### Locating the strain along [1-100] under uniaxial stress at which AlIn2As3 (P3m1) reaches a target band gap

This section determines the strain along [1-100] under uniaxial stress that gives AlIn2As3 (P3m1) a band gap of 0.18 eV, within 0.01 eV, from PBE+D3(BJ) calculations in Quantum ESPRESSO. All calculations use structures that we first relax with PBEsol. The available settings are limited to -3, -2, -1 and 0 %.

A first run at 0 % gives a value of 0.25 eV. Because the first run already sits at the end of the available range and its result is too high, the search continues on the one remaining side with −1 %, which yields 0.22 eV. A linear estimate from the last two runs places the target near −2.3 %. We run the closest available setting, −2 %, and obtain 0.18 eV. This value is within the tolerance, which ends the search.